**Matching a wanted transverse speed of sound within a set of crystals of space group P4/mmm**

This search looks among 10 crystals of space group P4/mmm for one with a transverse speed of sound of 5.62 km/s, within 0.05 km/s. Candidates are calculated one by one with PBEsol in VASP 6.6.1.

Earlier calculations report the volume per atom for all candidates. The values are collected in the following table.

| candidate | volume per atom (Å³) |
|---|---|
| Ga2CoIr | 12.814 |
| CoPt | 12.909 |
| YScAg2 | 21.197 |
| NaSr2AuO4 | 14.591 |
| TaCoRu2 | 13.451 |
| RbZn4As3 | 21.815 |
| Sr2CaBiN | 26.165 |
| TaAlPb2O6 | 12.166 |
| NiIr3 | 13.203 |
| TiVN2 | 8.883 |

We choose candidates using a trend in earlier results for crystals of space group P4/mmm. In these, the transverse speed of sound is mostly lower when the volume per atom is larger. First, TaCoRu2 is calculated. The result is 3.18 km/s. This is under the target. Next is TiVN2, with a smaller volume per atom of 8.883 Å³. The result is 5.59 km/s. This crystal is the one we looked for. The search ends here.